Candidates: 8 crystals of space group R-3m. Target band gap 1.0 eV ± 0.1 eV. One calculation per candidate, HSE06+D3(BJ), VASP. Relaxation was done separately, with PBEsol.

Listed below: candidates and mean atomic mass (known beforehand).

| candidate | mean atomic mass (u) |
|---|---|
| AgSbTe2 | 121.21 |
| Al4C3 | 20.57 |
| Sr2HN | 47.56 |
| Na7AgO4 | 27.73 |
| MgZnO2 | 30.42 |
| Cu7AgO4 | 51.39 |
| LiSbTe2 | 95.97 |
| Mg3ZnO4 | 25.29 |

Previous results for crystals of space group R-3m: higher mean atomic mass, mostly smaller band gap. Used to order the candidates.

The first candidate, Cu7AgO4, gives 1.9 eV. Too high, so the search moves to a higher mean atomic mass. LiSbTe2, with 95.97 u, gives 1.0 eV. This crystal fits. No further candidates checked.